Which of the crystals of space group P4/mmm has the wanted density of states near the Fermi level

The task is to find, among 13 crystals of space group P4/mmm, a crystal with a density of states near the Fermi level of 0.589 states/eV per atom, within 0.020 states/eV per atom. We calculate the density of states near the Fermi level for one candidate after another, with r2SCAN+rVV10 in the unnamed code.

From earlier calculations, the mean nearest-neighbour distance of each candidate is already known. The values are listed below.

| candidate | mean nearest-neighbour distance (Å) |
|---|---|
| Ti2InW | 2.7720 |
| Sr2NbSnO6 | 2.1877 |
| TaCo2Ir | 2.6160 |
| SrLuFe2O5 | 2.0791 |
| TiTaC2 | 2.1916 |
| In2Rh | 2.7323 |
| Al3NiRu2 | 2.5375 |
| Al5Fe3 | 2.4349 |
| NbAlRh2 | 2.6164 |
| Ba2TaBiO6 | 2.2464 |
| GaRh5P | 2.4563 |
| Ti2CuW | 2.6898 |
| TaAlC2 | 2.1831 |

In earlier results for crystals of space group P4/mmm, crystals whose mean nearest-neighbour distance is larger mostly have a density of states near the Fermi level that is higher. This gives us a reasonable order in which to try the candidates.

1. The first candidate is TaAlC2, and its density of states near the Fermi level comes out as 0.190 states/eV per atom.
2. This is too low, so we turn to a crystal with a larger mean nearest-neighbour distance: TaCo2Ir, whose mean nearest-neighbour distance is 2.6160 Å. It gives 0.593 states/eV per atom.

The result lies within the tolerance, which makes this the crystal sought. No further candidates need to be checked.